Finding the volume per atom that gives Ag (bcc) a chosen pressure

At what volume per atom does the pressure of Ag (bcc) come to 2.6 GPa, within 0.3 GPa? To answer this, we carried out HSE06 calculations with VASP. Only the settings 17.428, 17.791, 18.517, 18.88 and 19.243 Å³ are accessible in these calculations.

Starting at 18.517 Å³, we obtain −1.7 GPa. Our value is too low. We know that a smaller volume means a higher pressure, so the next setting to try is 17.791 Å³, and it yields 0.8 GPa.

Fitting a straight line to the last two points gives an estimate of about 17.27 Å³. The next run is at the nearest available setting, 17.428 Å³, and gives 2.6 GPa. This value is close enough to the target of 2.6 GPa, and no further runs are needed.